Question: which pressure gives LaZn (CsCl type) a density of states near the Fermi level of 0.928 states/eV per atom, to within 0.004 states/eV per atom? Runs with VASP at the PBEsol level settle it. No setting other than 0, 2, 4 and 6 GPa can be run.

At 0 GPa, the starting value is 1.008 states/eV per atom. Since the first run was already at an end of the range and came out too high, all remaining settings lie on one side. 2 GPa is next and gives 0.976 states/eV per atom. Continuing in the same direction to 4 GPa gives 0.949 states/eV per atom, since the last step was not enough. A straight line through the last two runs reaches the target near 5.6 GPa. The nearest available setting, 6 GPa, gives 0.926 states/eV per atom. That is within tolerance, so no further run is needed. The search took four runs.